One candidate at a time, PET-OMat-S calculations in UPET 0.3.1 give the minimum optical phonon frequency of 14 crystals that contain phosphorus, with the aim of reaching 42.5 cm⁻¹ within 7.0 cm⁻¹. The following table lists the bulk modulus of each candidate, taken from earlier calculations.

| candidate | bulk modulus (GPa) |
|---|---|
| GaSb2AsP2 (Cm) | 18.9 |
| Al4PN3 (R3m) | 140.4 |
| Al3In2P5 (R3m) | 72.0 |
| Ti4Ni3P8 (P-4m2) | 139.8 |
| Mn2CrNi3P3 (Amm2) | 142.2 |
| VRe3P4 (Pmm2) | 224.8 |
| B3P2N (Imm2) | 191.2 |
| TiNbPC (R3m) | 191.6 |
| In2B2AsP3 (Pm) | 63.2 |
| ScAuP (P-62m) | 106.2 |
| MnNiB2P2 (Pm) | 153.3 |
| MnCrP8 (C2) | 124.0 |
| MoP (NiAs type) | 195.6 |
| Mn3Co3AsP2 (P-62m) | 168.4 |

Among crystals that contain phosphorus, a higher bulk modulus has mostly gone with a higher minimum optical phonon frequency in earlier results, and the search uses this as a guide.

1. GaSb2AsP2 is calculated first. Its minimum optical phonon frequency is 33.3 cm⁻¹.
2. With the value too low, a candidate with a higher bulk modulus follows. In2B2AsP3, whose bulk modulus is 63.2 GPa, gives 20.3 cm⁻¹.
3. Contrary to the rule of thumb, In2B2AsP3 lies further from the target, which shows that the bulk modulus alone does not decide the result. The search goes on. With the value too low, a candidate with a higher bulk modulus follows. ScAuP, whose bulk modulus is 106.2 GPa, gives 41.4 cm⁻¹.

With this, the search has found the crystal it was looking for after three runs.